For GaAs (zinc blende), the question is which strain along [001] under uniaxial stress yields a volume per atom of 24.34 Å³, within 0.02 Å³. The answer is sought through GFN1-xTB calculations performed with tblite. The admissible settings are limited to -1.5, 0, +1.5 and +3 %.

A first calculation is made at 0 %, with the result 24.10 Å³.

At this stage the result is too low. It is known that stretching a crystal usually gives it more volume. The search therefore moves to +1.5 %, where the value is 24.21 Å³.

From the last two runs, a linear estimate puts the target at approximately +3.3 %. The nearest setting that can be used is +3 %, which gives 24.35 Å³.

This lies within the tolerance, and the search ends here.

The table below lists all runs described above, in the order in which they were carried out.

| strain (%) | volume per atom (Å³) |
|---|---|
| 0 | 24.10 |
| 1.5 | 24.21 |
| 3 | 24.35 |